The task is to find the share of Hf replaced by Nb that gives HfB2 (P6/mmm) a mean nearest-neighbour distance of 2.0203 Å within 0.0020 Å. Each run is a PET-OMAD-S calculation in UPET. The set of possible settings is fixed: 0, 25, 50, 75 and 100 %.

The first run, at 50 %, gives 2.0092 Å. This falls short of the target. A second run at 25 % is needed to see which way to move, and it gives 2.0202 Å. The value is acceptably close to 2.0203 Å, so no further runs are needed.